Suppose we want the in-plane stress of SiO2 (P6_222) to be -2.21 GPa, give or take 0.50 GPa. What biaxial strain in the (10-10) plane is needed? Calculations with PBEsol, using VASP 6.6.1, will tell us. You cannot pick any setting you like, though. A run can be carried out at -2.4, -1.2, +1.2 and +2.4 % only.

A first run at +2.4 % returns 4.91 GPa. With the value currently too high, we can use the fact that more stretching needs more tensile stress. This points us to -1.2 %, which gives -2.49 GPa. That is close enough to the target of -2.21 GPa, and we can stop.